We have 12 crystals that contain mercury. We want one with a minimum direct gap of 3.788 eV, give or take 0.100 eV. Each candidate is calculated separately with HSE06@PBE in GPAW 26.7.0. The atoms were not relaxed in these runs. That step had been done before, with PBE+D3(BJ).

We do know the mean atomic mass of every candidate. The table lists it:

```
candidate    structure  mean atomic mass (u)
HgPb2I6           P3m1                 152.9
HgPbTe2            R3m                 165.7
HgPbS2             R3m                 118.0
HgPbTeSe           R3m                 153.6
HgH4C4N2Cl2       C2/m                  27.0
CdHgI2Br2        P-4m2                 121.1
MgHgI4          P2_1/m                 122.1
Hg2SiO4           Fddd                  70.5
CdHgBr4          P-4m2                 105.4
CdHg3Br8         P-42m                 112.8
Cd3HgBr3Cl5         Cm                  79.6
ZnHg2S3             C2                  93.8
```

Earlier results for crystals that contain mercury show a trend. Those with a higher mean atomic mass mostly have a smaller minimum direct gap. We use this to guide the choice.

We calculate MgHgI4 first and get 2.530 eV. The result is too low, so the next mean atomic mass should be lower. Hg2SiO4 has 70.5 u. It gives 2.905 eV. Too low. We move to HgH4C4N2Cl2, whose mean atomic mass is lower at 27.0 u. That gives 3.906 eV. Let me write down the range: 27.0 u to 70.5 u. That is where the mean atomic mass of the crystal we want should fall, given the rule and the results so far. Next to it go the untried candidates. None of them fits inside the range. The search closes after three runs, with HgH4C4N2Cl2 nearest at 3.906 eV.